### Solution: choosing the pressure that gives TaNbO4 (Cmmm) its wanted lattice parameter a

For TaNbO4 (Cmmm), find the pressure at which the lattice parameter a comes to 6.9305 Å within 0.0040 Å. Each run is a calculation with SevenNet-0 in SevenNet 0.13.0. Runs can be done only at 0, 4, 8 and 12 GPa.

A first calculation at 0 GPa yields 7.0141 Å. Known from physics: pressure usually shortens the lattice parameters. With the current value too high, the search moves to 8 GPa and obtains 6.9571 Å. A straight line through the last two runs reaches the target at about 11.7 GPa. The nearest available setting is 12 GPa, which gives 6.9322 Å. That result is close enough to the target of 6.9305 Å, and the search stops after three runs.